Looking through crystals of three elements for the required formation energy

This search covers 12 crystals of three elements. The target is a formation energy of −0.82 eV/atom, with a tolerance of 0.10 eV/atom, and I calculate the candidates singly with PBE+U in VASP. The table below gives the volume per atom of each candidate, as known from earlier calculations.

| candidate | structure | volume per atom (Å³) |
|---|---|---|
| K2VF5 | C2/m | 16.11 |
| EuHo2O4 | Pnma | 14.70 |
| K2Cr9O19 | C2/m | 11.86 |
| EuIn4Ni | P2_1/m | 23.72 |
| Co2Ag14O9 | P-3 | 15.28 |
| EuAu4Sb12 | Im-3 | 28.65 |
| GdAg6Ge4 | Amm2 | 19.55 |
| Cr2Te2O9 | Fdd2 | 13.66 |
| Eu3Ni2Si | Fd-3m | 22.43 |
| GdNiSi | P2_1/c | 18.07 |
| FeCu2F4 | P4_122 | 14.57 |
| Eu2Ag7Rh3 | P2/m | 20.54 |

To choose the next candidate, I relied on earlier results for crystals of three elements: in these, a larger volume per atom mostly comes with a higher formation energy.

First I calculated GdAg6Ge4, and the formation energy is −0.02 eV/atom. Since the result is too high, I moved to K2VF5, whose volume per atom is smaller at 16.11 Å³. The result is −3.21 eV/atom. A straight line through the last two results puts the target at a volume per atom of about 18.69 Å³. Of the remaining candidates, GdNiSi comes nearest (18.07 Å³), and it gives −0.75 eV/atom. This crystal is the one that matches the target of −0.82 eV/atom, so the search is complete.